# Finding the pressure that gives Ag (fcc) a chosen density

We want to find the pressure at which Ag (fcc) has a density of 11.499 g/cm³, give or take 0.050 g/cm³. To get there we run EAM calculations in LAMMPS. The list of possible settings is short: 0, 3, 6, 9 and 12 GPa. Nothing outside that list can be run.

A first run at 9 GPa gives 11.262 g/cm³.

The value so far is too low. We know that pressure raises the density, so the next setting should be on the side this points to. That is 12 GPa, and it gives 11.487 g/cm³. That meets the target: at 12 GPa the value is 11.487 g/cm³, close enough to 11.499 g/cm³. It took two runs in total.